The aim is to determine the biaxial strain in the (10-10) plane for which Sc3Al3Ga5BN12 (P31m) attains a minimum direct gap of 2.643 eV, within a tolerance of 0.005 eV. The calculations are carried out in the unnamed plane-wave code with r2SCAN. Calculations are available only at the following settings: -3, -2, -1 and 0 %.

The search begins at 0 %, where the result is 2.747 eV. At the extreme setting used first, the value was too high. This leaves only the settings on one side to be tried. The run at −2 % gives 2.690 eV. A linear estimate based on the last two results places the target near −3.6 %. The closest setting that can be used is −3 %, and it yields 2.644 eV. This is close enough to the target of 2.643 eV to satisfy the tolerance. The search therefore ends, having required three runs.